**Identification of a crystal with a given net spin moment per atom among films with (111) faces**

This entry searches 12 films with (111) faces for a net spin moment per atom of 0.349 μB, allowing a deviation of 0.060 μB. Each candidate is calculated separately with r2SCAN in the unnamed code.

The table below gives, for each candidate, the density of states near the Fermi level obtained in earlier calculations.

| candidate | crystal structure | film | DOS within 0.2 eV of the Fermi level (states/eV per atom) |
|---|---|---|---|
| Mn4Fe4N(111) | – | 8 Å, Fe at the surface | 0.862 |
| MnPt3(111) | Cu3Au type | 6.8 Å | 0.822 |
| Ti2Al3(111) | – | 12 Å, Ti at the surface | 0.584 |
| LaGdPt6(111) | – | 9 Å, La at the surface | 0.828 |
| VPt3(111) | Cu3Au type | 13.6 Å | 0.995 |
| Ti2Co3Pt15(111) | – | 11 Å, Ti at the surface | 0.973 |
| Zn2Co3Pt15(111) | – | 11 Å, Zn at the surface | 0.888 |
| GdScPt6(111) | – | 9 Å, Sc at the surface | 0.862 |
| CoPt3(111) | – | 11 Å, Co at the surface | 0.791 |
| Fe2Co3Pt15(111) | – | 11 Å, Fe at the surface | 0.828 |
| Co(111) | fcc | 12.2 Å | 0.682 |
| Ta9Fe2(111) | – | 10 Å, Fe at the surface | 1.277 |

The selection is guided by a trend found earlier for films with (111) faces: those with a higher density of states near the Fermi level tend to have a smaller net spin moment per atom. Zn2Co3Pt15(111) is calculated first and gives 0.480 μB. As the result exceeds the target, the next candidate should have a higher density of states near the Fermi level. Ti2Co3Pt15(111), with 0.973 states/eV per atom, gives 0.482 μB. For Ti2Co3Pt15(111), the value departs from the target rather than approaching it, which shows that the density of states near the Fermi level is not all that matters. The search goes on. Being too high, this result points to a crystal with a higher density of states near the Fermi level. The choice falls on VPt3(111) (0.995 states/eV per atom), which yields 0.290 μB. Its value lies within the tolerance, and this crystal is accordingly the one that was sought. The search required three runs.